Task: find the biaxial strain in the (001) plane at which TiNbAl5Cu (P4/mmm) has a density of 4.56 g/cm³, give or take 0.01 g/cm³. Each run uses r2SCAN in VASP 6.6.1. Runs are only possible at -2, -1, 0, +1 and +2 %.

The first run is at -1 %. It gives 4.63 g/cm³. The result so far is too high. Physics gives a guide here: stretching a crystal usually lowers its density. Following it, we choose +1 % and obtain 4.50 g/cm³. A straight line through the last two runs reaches the target at about +0.1 %. The nearest setting available is 0 %. It gives 4.56 g/cm³. This is within the tolerance, so the search ends.

For reference, the runs are set out below in the order in which they were done.

```
strain (%),density (g/cm³)
-1,4.63
1,4.50
0,4.56
```